### Search over biaxial strain in the (100) plane for a target density of ZrHfO4 (P2_1)

The target was a density of 8.133 g/cm³, within 0.020 g/cm³, for ZrHfO4 (P2_1), to be reached by choosing the biaxial strain in the (100) plane. The calculations were done with PET-OMAD-S in UPET 0.3.1. Only -1.6, -0.8, 0, +0.8 and +1.6 % were available as settings for the runs.

The starting point was -1.6 %, where the value came out as 8.237 g/cm³. At this point the result was too high. It is known that stretching a crystal usually lowers its density, so the search moved to -0.8 %. This gave 8.144 g/cm³. Since this lay within the tolerance, the search was complete.